The task is to pick, from 10 crystals of space group I-4m2, a crystal whose band gap is 2.1 eV, within 0.1 eV. The band gap is computed with GFN1-xTB in tblite 0.8.0, one candidate after another.

Here is the mean atomic mass of every candidate, which is already available.

```
candidate   mean atomic mass (u)
Si5Ge4C                    44.30
Si4Ge2SnC3                 41.23
B7SbN6                     20.11
Si4GeC5                    24.50
Si6PbC7                    32.84
Si4Ge5Sn                   59.42
B3AsN2                     22.56
Si6SnC7                    26.52
B7PN6                      13.62
ZrTiSe4                    75.83
```

Among crystals of space group I-4m2, the earlier results show a trend: a higher mean atomic mass mostly comes with a smaller band gap. This tells us where to look.

For the first calculation I took Si6SnC7. The result is 1.8 eV. Since the result is too low, I moved to a crystal with a lower mean atomic mass, namely B3AsN2 (22.56 u), which gives 3.2 eV. Fitting a straight line to the last two results suggests a mean atomic mass of about 25.67 u. Among the remaining candidates, Si4GeC5 (24.50 u) is nearest, and it gives 2.0 eV. This crystal matches the target within tolerance, which ends the search.